The aim is to find the share of Sn replaced by Pb at which SiGeSn (Ima2) has a density of states near the Fermi level of 0.27 states/eV per atom, to within 0.01 states/eV per atom. Calculations use PBE in GPAW. Structures used here come from earlier relaxations with PBEsol. Only the settings 0, 25, 50, 75 and 100 % can be computed, and the search is restricted to them.

The first run, at 50 %, gives 0.22 states/eV per atom. The result falls short of the target. To find the direction, we run at 25 % and obtain 0.17 states/eV per atom. A linear estimate from the last two runs puts the target near 75 %. We run at 75 %, the closest available setting, and obtain 0.27 states/eV per atom. That meets the target of 0.27 states/eV per atom within the tolerance. The search ends after three runs.